Selecting a crystal with a target Young's modulus from crystals that contain hafnium

Among 15 crystals that contain hafnium, the search is for a crystal with a Young's modulus of 304.81 GPa, within 8.00 GPa, and the candidates are taken one by one and calculated with SevenNet-0 using SevenNet. The volume per atom of each candidate, known from earlier calculations, is listed in the following table.

```
candidate          structure  volume per atom (Å³)
HfMnCo                  Imma                14.007
HfTiW2Si4               Pmm2                15.595
HfSnO3      cubic perovskite                14.231
HfTi2N3                P-3m1                10.326
BaSrHf2O6              Fm-3m                14.525
Zr2HfSiO8               C222                13.132
Hf2Nb3N5              I4/mmm                11.382
HfNF                  Pmn2_1                13.862
Hf2AlCu                 P3m1                18.491
Hf5AlSiC3                R3m                15.559
Hf2TiN2                  R3m                13.265
Hf2Ru2AsP                P-6                15.865
HfSi2C3                 P3m1                12.146
Hf2Ti2MoN5               R3m                10.532
HfTi2CN2                Imm2                10.596
```

Previous results for crystals that contain hafnium suggest an opposing trend: where the volume per atom is larger, the Young's modulus is mostly lower, and the search draws on this.

For the first candidate, Hf2Ru2AsP, the result is 110.52 GPa. Because the value is below the target, Hf2Ti2MoN5 is tried next, since its volume per atom of 10.532 Å³ is smaller. It returns 212.31 GPa. The result lies below the target, so the next candidate should have a smaller volume per atom. This is HfTi2N3, whose volume per atom is 10.326 Å³, and it yields 307.02 GPa. With this result, the crystal in question is identified as the one that was sought, after three runs in total.